Finding a crystal with a chosen density among crystals of two elements

This search goes through 12 crystals of two elements to find one with a density of 15.4 g/cm³ within 0.4 g/cm³. The calculations use r2SCAN in the unnamed code, one crystal at a time. To guide the choice, the table below gives the known mean atomic mass of every candidate.

```
candidate	mean atomic mass (u)
V5In (Cmmm)	61.59
Fe5Co (P-62m)	56.36
TaMo3 (Cmmm)	117.20
GeSn (P3m1)	95.67
FeSb3 (Im-3)	105.28
Mg3Bi2 (P-3m1)	98.17
ScAs (rock salt)	59.94
Au3Pt2 (R-3m)	196.21
YP2 (Pnma)	50.28
MoSn2 (P6_222)	111.12
Ag5Sn (R32)	109.68
GaGe3 (Fm-3m)	71.90
```

Since earlier results for crystals of two elements show that a higher mean atomic mass mostly goes with a higher density, the mean atomic mass serves as a guide in this search.

1. The first candidate is V5In, and its density comes out as 7.1 g/cm³.
2. To bring the value up, we go to a higher mean atomic mass. The candidate MoSn2, at 111.12 u, gives 9.5 g/cm³.
3. This is too low, so a crystal with a higher mean atomic mass is next: Au3Pt2, whose mean atomic mass is 196.21 u. It gives 19.7 g/cm³.
4. Since the value is too high, the next candidate is TaMo3, with a lower mean atomic mass of 117.20 u. Its result is 12.0 g/cm³.

According to the search rule and the results of the four runs made so far, the wanted mean atomic mass lies between 117.20 u and 196.21 u. None of the crystals not yet tried lies in that range. The search therefore ends without a match, the closest result being that of TaMo3 at 12.0 g/cm³.